For 14 films that contain aluminium, the task is to find one whose electron affinity equals 4.757 eV within 0.090 eV, by calculating the electron affinity of single candidates in CP2K with LDA. All structures were relaxed beforehand with PBEsol, and these geometries were kept for the present calculations.

Values of band gap from earlier calculations are given for all candidates in the following table.

| candidate | crystal structure | film | band gap (eV) |
|---|---|---|---|
| AlGa2As2P(11-20) | P3m1 | 7.9 Å | 1.041 |
| AlBSbN(11-20) | R3m | 6.8 Å | 0.333 |
| YAlO3(11-20) | R-3c | 7.9 Å | 3.912 |
| AlGa2In2As5(11-20) | R3m | 8.3 Å | 1.029 |
| Al2O3(110) | C2/m | 5.7 Å | 3.852 |
| InAlN2(100) | Pmn2_1 | 4.9 Å | 0.727 |
| AlInCu2O4(10-10) | P-3m1 | 5.3 Å | 0.607 |
| ScAlN2(11-20) | P3m1 | 6.7 Å | 2.306 |
| GaAl3N4(010) | Cm | 6.3 Å | 2.569 |
| Al5InAs3P3(010) | Cm | 6.0 Å | 0.360 |
| AlN(11-20) | wurtzite | 4.7 Å | 2.108 |
| YScAlN3(11-20) | P3m1 | 4.8 Å | 0.571 |
| VAlC2(10-10) | P6_3mc | 5.7 Å | 0.385 |
| Al3AsP2(11-20) | P3m1 | 7.8 Å | 1.218 |

Among films that contain aluminium, a larger band gap has mostly been found together with a smaller electron affinity in earlier results, and the search is guided accordingly.

A first calculation for GaAl3N4(010) gave an electron affinity of 3.550 eV.

Being below the target, the result points to a smaller band gap. For InAlN2(100) (band gap 0.727 eV), the calculation gave 4.762 eV.

This is within the tolerance of the target, so this crystal is the one sought, and the search was ended after two runs.